### Screening crystals that contain barium by maximum zone-centre phonon frequency without LO shift

We search among 17 crystals that contain barium for one with a maximum zone-centre phonon frequency without LO shift of 307 cm⁻¹ within 20 cm⁻¹, computing one candidate after the other with PBEsol in the unnamed code.

For each candidate, the mean atomic mass is already known:

| candidate | structure | mean atomic mass (u) |
|---|---|---|
| Ba4PbO5 | I4/m | 83.7 |
| Ba2ZrSnO6 | P4/mmm | 58.1 |
| Ba3Ti2SnO9 | P-3m1 | 51.4 |
| BaSrZr2O6 | R3m | 50.3 |
| Ba2SnPbO6 | I4/m | 69.7 |
| BaSrTa2O6 | P4/mmm | 68.3 |
| Ba3ZrSn2O9 | P4/mmm | 59.0 |
| BaW2O6 | C2/m | 66.8 |
| BaTiO3 | P6_3/mmc | 46.6 |
| BaTiS4 | C2/c | 52.2 |
| BaPIO2 | Cmcm | 65.4 |
| Ba2ZrTiO6 | P4mm | 51.0 |
| BaCaSn2O6 | Amm2 | 51.1 |
| Ba2ZrPbO6 | Fm-3m | 66.9 |
| Ba3B2P4 | P2_12_12_1 | 61.9 |
| BaMgGa | P4/nmm | 77.1 |
| BaZr2PbO6 | Fm-3m | 62.3 |

For crystals that contain barium, earlier results link a higher mean atomic mass mostly to a lower maximum zone-centre phonon frequency without LO shift. We pick candidates with this in mind.

We start with BaSrZr2O6, which gives 819 cm⁻¹.

The result exceeds the target. Next comes Ba2SnPbO6, whose mean atomic mass is higher at 69.7 u, and it yields 663 cm⁻¹.

Since the value is too high, we choose Ba4PbO5, with a higher mean atomic mass of 83.7 u, and obtain 297 cm⁻¹.

This meets the target 307 cm⁻¹, so this crystal is the one we look for. The search ends after three runs.